The task is to tune the strain along [11-20] under uniaxial stress for MgCd3Te4 (P3m1) until its volume per atom is 36.563 Å³, give or take 0.010 Å³. Each run is a MACE-MPA-0 calculation in MACE. Only 0, +1, +2 and +3 % can be used as settings.

The search begins at +3 %, where the value is 36.643 Å³.

The value so far is too high. Since stretching a crystal usually gives it more volume, the next setting is +2 %. It gives 36.557 Å³. Close enough. The search stops after two runs.